## Biaxial strain in the (0001) plane and the volume per atom of Re (hcp)

In this example, runs with LDA in Quantum ESPRESSO are made at different settings of biaxial strain in the (0001) plane until the volume per atom of Re (hcp) lies within 0.020 Å³ of 14.576 Å³. The admissible settings are -0.75, 0, +0.75 and +1.5 %, and no values between them are computed.

We begin at 0 %, which yields 14.287 Å³.

The current value is too low, and stretching a crystal usually gives it more volume. Accordingly, +1.5 % is chosen next. It gives 14.565 Å³.

Since this value is within the tolerance, no further run is needed. In total, the search took two runs.